Share of In replaced by Mn needed for a target lattice parameter a in InAs (zinc blende)

The share of In replaced by Mn giving InAs (zinc blende) a lattice parameter a of 6.0786 Å (within 0.0070 Å) is sought. Each run uses PBEsol in SIESTA 5.4.2. Runs are available only at 0, 6.25, 12.5 and 25 %.

Initial setting 0 %, result 6.1128 Å. Result of the first run is above the target. That run already sat at the limit of the range, so the search can only move one way. 12.5 % gives 6.0478 Å.

Estimate by straight line: 6.6 %. Next run at 6.25 %: 6.0791 Å. The result is close enough to 6.0786 Å. Search ends.